The question is which of 14 crystals of two elements has a transverse speed of sound of 1.605 km/s, within 0.100 km/s. We calculate the transverse speed of sound for one candidate at a time, with MACE-MPA-0 in MACE 0.3.16. The following table gives the known mean atomic mass of the candidates.

```
candidate	structure	mean atomic mass (u)
Cu2Ir	I4/mmm	106.44
Bi2O5	Cmmm	71.14
TaRu3	Cu3Au type	121.04
CeB6	Pm-3m	29.28
Sc2O3	P-3m1	27.58
LiCd3	Cu3Au type	86.04
NbCu5	R-3c	68.44
Lu2O3	P-3m1	79.59
Al2Co	P4/mmm	37.63
Ni4Re	I4/m	84.20
W2P3	P-6m2	92.12
Re3Mo	Pmm2	163.65
Ni3Pd	Cu3Au type	70.62
NiSn2	P-3m1	98.70
```

Earlier results for crystals of two elements show that those with a higher mean atomic mass mostly have a lower transverse speed of sound. This guides the choice of the next candidate.

Run 1: W2P3, which gives 2.857 km/s.

The value exceeds the target. A candidate with a higher mean atomic mass is TaRu3 (121.04 u), and its result is 2.966 km/s.

TaRu3 does not follow the rule of thumb: its result lies further from the target. This shows that the mean atomic mass is not all that matters. The search continues. Since we are above the target, we move to a higher mean atomic mass. Re3Mo, at 163.65 u, gives 1.601 km/s.

Hence this crystal is the one we set out to find, and the search ends.